One candidate at a time, calculations with PBEsol+D3(BJ) in SIESTA 5.4.2 determine the formation energy until one of 8 crystals that contain silver gives -1.3631 eV/atom within 0.0600 eV/atom.

The following table lists the mean atomic mass of each candidate, which is already known.

\begin{tabular}{lrr}
\hline
candidate & structure & mean atomic mass (u) \\
\hline
NaAgAu2F8 & I422 & 56 \\
Ba2AgSbO6 & I4/m & 60 \\
BaSrAgSbO6 & I-4 & 55 \\
LaAgF4 & R-3m & 54 \\
LiAgBi2O6 & R3 & 63 \\
Ag4SO & P-43m & 80 \\
AgAuF4 & I4/mcm & 63 \\
CsAg3S2 & C2/m & 87 \\
\hline
\end{tabular}

Earlier results for crystals that contain silver show that those with a higher mean atomic mass mostly have a higher formation energy. This guides the choice of candidates.

A calculation for Ag4SO, the first candidate, gives a formation energy of 0.1032 eV/atom.

The result exceeds the target. The search moves to a lower mean atomic mass and takes LiAgBi2O6 (63 u), which gives -0.9946 eV/atom.

A linear estimate from the last two results places the target near a mean atomic mass of 57 u. The closest candidate left is NaAgAu2F8, at 56 u, which yields -1.3936 eV/atom.

The search ends here, after three runs, with this crystal as the answer.